# Finding the share of Pb replaced by Sn that gives FePdPb4 (I422) the wanted density of states near the Fermi level

Which share of Pb replaced by Sn gives FePdPb4 (I422) a density of states near the Fermi level of 0.63 states/eV per atom, within 0.01 states/eV per atom? Calculations with PBEsol in VASP 6.6.1 settle this. We can run the calculations only at 0, 25, 50, 75 and 100 %.

Starting at 25 %, we obtain 0.73 states/eV per atom. This is too high, and one run does not show which way to go, so we try 0 % next. It gives 0.76 states/eV per atom. The last step moves the result in the wrong direction. We turn back to 75 % and get 0.65 states/eV per atom. Fitting a straight line to the last two runs puts the target near 89 %. We take 100 %, the closest setting, which yields 0.59 states/eV per atom. Our runs at 75 % and 100 % enclose 0.63 states/eV per atom, but both miss it by more than the tolerance, and no setting lies between them. We therefore report 75 % as the closest, with 0.65 states/eV per atom. A linear estimate places 0.63 states/eV per atom at about 83 %.

For reference, the next table shows each run from this page in the order in which it was made.

\begin{tabular}{lr}
\hline
share replaced (\%) & DOS within 0.4 eV of the Fermi level (states/eV per atom) \\
\hline
25 & 0.73 \\
0 & 0.76 \\
75 & 0.65 \\
100 & 0.59 \\
\hline
\end{tabular}